Using SevenNet-l3i5 in SevenNet, we calculate the maximum zone-centre phonon frequency without LO shift of 11 crystals of the CsCl type one by one until one comes within 4.0 cm⁻¹ of 197.1 cm⁻¹. We start from the volume per atom of the candidates, which earlier calculations have already provided.

| candidate | volume per atom (Å³) |
|---|---|
| CuIr | 13.2 |
| MnPt | 15.3 |
| SrHg | 32.5 |
| TiRu | 14.7 |
| MgRh | 15.3 |
| TiZn | 15.6 |
| TiAu | 17.6 |
| NiSi | 11.3 |
| MnPd | 15.3 |
| NbW | 17.1 |
| MnNi | 12.4 |

In earlier results for crystals of the CsCl type, the crystals with a lower maximum zone-centre phonon frequency without LO shift were mostly the ones with a larger volume per atom, so we use the volume per atom to guide the search. Starting with SrHg, we get 67.9 cm⁻¹. Since that falls short, we go for a smaller volume per atom. TiAu, with a volume per atom of 17.6 Å³, gives 123.2 cm⁻¹. To bring the value up, we choose a crystal with a smaller volume per atom, namely NiSi (11.3 Å³). The result is 198.8 cm⁻¹. So this crystal matches within the tolerance, and the search stops here.